Goal: find the biaxial strain in the (001) plane at which the volume per atom of HfO2 (I4_1/amd) reaches 14.65 Å³, within 0.01 Å³. Calculated with vdW-DF in SIESTA 5.4.2. The available settings are -1, -0.5, 0, +0.5 and +1 %. Nothing in between can be run.

First run at 0 %: 14.55 Å³. So far the value is too low. We know that stretching a crystal usually gives it more volume. That points to +0.5 %, which gives 14.61 Å³.

A line through the last two points hits the target near +0.83 %. Closest option is +1 %. Got 14.67 Å³. There is no setting that works. +0.5 % gives a result on one side of 14.65 Å³, +1 % on the other. Both are outside the tolerance. We keep +1 %, with 14.67 Å³, as the closest. Between the two, a straight line reaches the target at about +0.83 %.